The question is which biaxial strain in the (001) plane brings the minimum direct gap of In2Si2O7 (C2/m) to 4.843 eV, within 0.020 eV. Calculations with HSE06@PBE in GPAW answer it. These calculations start from structures relaxed with PBEsol. The available settings are -2, -1, 0, +1 and +2 %. No others can be run.

First setting: 0 %. Result: 4.696 eV.

Too low. A probe at -2 % is needed to find the direction. It yields 4.839 eV.

This is within the tolerance. The search ends.